### Selection from crystals of space group C2 by volume per atom

The volume per atom was to come to 15.4 Å³, within 0.6 Å³, for one of 10 crystals of space group C2. The candidates were calculated singly with PBE in GPAW.

For all candidates the mean atomic mass was known in advance:

| candidate | mean atomic mass (u) |
|---|---|
| TiVSi3Ge | 43 |
| Si3Ge5Sn2C10 | 40 |
| Zn2GeP2I2 | 74 |
| Si4GeSnO12 | 28 |
| K2Na2SiGeAs4 | 52 |
| MgGeSn2N4 | 49 |
| SiGe7Sn2C10 | 45 |
| CuAuSi4Sn4 | 85 |
| Si2SnS6 | 41 |
| KNaGeAs2 | 57 |

Earlier results for crystals of space group C2 showed that those with a higher mean atomic mass mostly had a larger volume per atom. This guided the choice of candidates.

1. The search began with TiVSi3Ge, which gave 14.0 Å³.
2. Too low, so the search moved to a higher mean atomic mass, choosing SiGe7Sn2C10 at 45 u. It gave 12.9 Å³.
3. Against the rule of thumb, SiGe7Sn2C10 took the result further from the target. The mean atomic mass was clearly not the only factor, and the search continued. Being too low, the result pointed to a higher mean atomic mass. K2Na2SiGeAs4 (52 u) was calculated next and gave 28.5 Å³.
4. A linear estimate from the last two results pointed to a mean atomic mass of about 46 u. The nearest remaining candidate was MgGeSn2N4 (49 u), which gave 15.1 Å³.

This crystal met the target within the tolerance, so the search ended here.